A target minimum direct gap among crystals that contain potassium

This record follows a search through 9 crystals that contain potassium for a minimum direct gap of 1.54 eV, within 0.09 eV. Each candidate is calculated in turn with LDA, using CP2K. All crystal structures were first relaxed with PBEsol, and the calculations were then done on those structures.

The following table lists the known mean atomic mass of each candidate.

| candidate | structure | mean atomic mass (u) |
|---|---|---|
| KF | rock salt | 29 |
| KTlCl2 | P-3m1 | 79 |
| KLaTi2O6 | I-42m | 37 |
| K3Cu3Sb2 | R-3m | 69 |
| KMnAs | P4/nmm | 56 |
| KAlTe2 | I4/mcm | 80 |
| KInTe2 | I4/mcm | 102 |
| K3As5O9 | P31m | 37 |
| KSc2AgO4 | C2/m | 38 |

Earlier results for crystals that contain potassium show that those with a higher mean atomic mass mostly have a smaller minimum direct gap. This guides the choice of the next candidate. First we calculate KF, which gives 6.00 eV. Since the result exceeds the target, the next choice is KInTe2, whose mean atomic mass of 102 u is higher. It yields 1.04 eV. The value lies below the target. The next candidate, KAlTe2, has a lower mean atomic mass of 80 u and yields 1.60 eV. KAlTe2 gives 1.60 eV and meets the target. In total we needed three runs.